**Finding the share of As replaced by Sb that gives BAs (zinc blende) the wanted lattice parameter a**

This search concerns BAs (zinc blende). We want the share of As replaced by Sb at which its lattice parameter a is 4.92 Å, within 0.02 Å. All runs use PBEsol in VASP 6.6.1. The available settings are 0, 33.3, 66.7, 83.3 and 100 %. No other values can be used.

At 0 %, the first run gives 4.78 Å. Our first run took an end setting. The value came out too low. So we can only move in one direction. We try 66.7 % and get 5.08 Å. A straight line through the last two points crosses the target near 31 %. The closest setting we can run is 33.3 %. It gives 4.93 Å. That meets the target of 4.92 Å. No more runs are needed.